The task was to set the share of Si replaced by Ge so that Si (diamond) had a lattice parameter a of 5.732 Å, within 0.010 Å. Calculations with WC in SIESTA answered it. The answer had to come from runs at 0, 12.5, 50, 75 and 100 %. Those were the only settings allowed.

The first run was at 75 %. It gave 5.652 Å. The result fell short. We needed a second point, so we ran at 100 %. The value was 5.729 Å. This was within the tolerance. The search stopped.